I search for the strain along [001] under uniaxial stress that brings the maximum atomic spin moment of MnFeNi2 (Pmmm) to 3.248 μB ± 0.010 μB, calculating with PBE in VASP 6.6.1. Runs are available at -3.6, -2.4, -1.2 and 0 % and at no other settings.

Run one, at 0 %: 3.346 μB. My first run used the setting at one end of the range, and its result came out too high. That leaves only settings on one side, so I ran -1.2 % next, which gives 3.305 μB. A linear estimate from the two latest runs gives about -2.9 %. The closest setting I can use is -2.4 %. It gives 3.242 μB. That is within the tolerance, so the search ends here.

The table below lists every run described above, in the order I made them.

| strain (%) | max. spin moment of an atom (μB) |
|---|---|
| 0 | 3.346 |
| -1.2 | 3.305 |
| -2.4 | 3.242 |